This part records a search among 13 crystals that contain potassium for a minimum direct gap of 0.9 eV, within 0.2 eV. Each candidate was calculated on its own with PBEsol in Elk. The geometries were relaxed with PBE in a separate step before I ran these calculations. Each candidate is listed below with its mean atomic mass, known in advance.

```
candidate         structure  mean atomic mass (u)
KBiO2                  R-3m                    70
CsKPdBr4               Pmmm                    85
KF                rock salt                    29
KCl               rock salt                    37
KLiPdBr4               Pmmm                    67
KYS2                   R-3m                    48
KAgPdBr4               Pmmm                    82
K3I2Br                P-3m1                    75
KCdCl3     cubic perovskite                    52
KMgSb                P4/nmm                    62
KNbO3                   R3m                    36
KNbO3                  Amm2                    36
K2Sn2O3                R-3m                    52
```

I chose candidates using a trend from earlier results for crystals that contain potassium. Within this group, a higher mean atomic mass is mostly accompanied by a smaller minimum direct gap.

First I calculated KNbO3 (R3m) and got 3.3 eV. The result was above the target, so the next run was KLiPdBr4, with its higher mean atomic mass of 67 u. It gave 0.9 eV. With this result within the tolerance, the search is over after two runs, and this is the crystal I was after.